The question here is at which share of Cd replaced by Zn the formation energy of Cd3Se2S (R3) reaches -0.83 eV/atom, within 0.01 eV/atom. Calculations with r2SCAN in VASP 6.6.1 are used to answer it. Calculations are available only at the following settings: 0, 16.7, 66.7, 83.3 and 100 %.

A first calculation at 100 % yields -0.88 eV/atom. The opening run was placed at the edge of the range of settings. Its result fell short of the target, which leaves only the settings on one side to explore. Moving to 66.7 % gives -0.83 eV/atom. With that, the target is met within the tolerance, and the search ends.